Targeting a given minimum direct gap within crystals that contain lead

The question is which of 12 crystals that contain lead has a minimum direct gap of 2.36 eV, within 0.10 eV. The minimum direct gap is calculated with LDA in GPAW 26.7.0, one candidate at a time. The calculations rest on structures relaxed earlier with r2SCAN.

Known values of mean atomic mass for the candidates are as follows.

| candidate | mean atomic mass (u) |
|---|---|
| Mg5PbSe3S3 (Cm) | 55 |
| Pb4SeS3 (C2/m) | 125 |
| Pb5Se4S (Immm) | 138 |
| SiSnPb2As4 (I-4) | 108 |
| ZrTiPb2O6 (P4/mmm) | 65 |
| CdPbSeS (Pmm2) | 108 |
| Pb8Se5S3 (Pmmm) | 134 |
| PbZrO3 (Pbam) | 69 |
| CaTi2PbO6 (Amm2) | 44 |
| Pb3IF5 (Cmc2_1) | 94 |
| Cs4GePb3Br12 (Im-3m) | 109 |
| HfSnPb2O6 (P4/mmm) | 81 |

Earlier results for crystals that contain lead show that those with a higher mean atomic mass mostly have a smaller minimum direct gap, and this guides the choice of candidates. First, PbZrO3 is calculated, giving a minimum direct gap of 2.68 eV. With the result above the target, the search moves to a higher mean atomic mass and takes HfSnPb2O6 (81 u), which gives 2.38 eV. This crystal meets the target of 2.36 eV, so the search ends after two runs.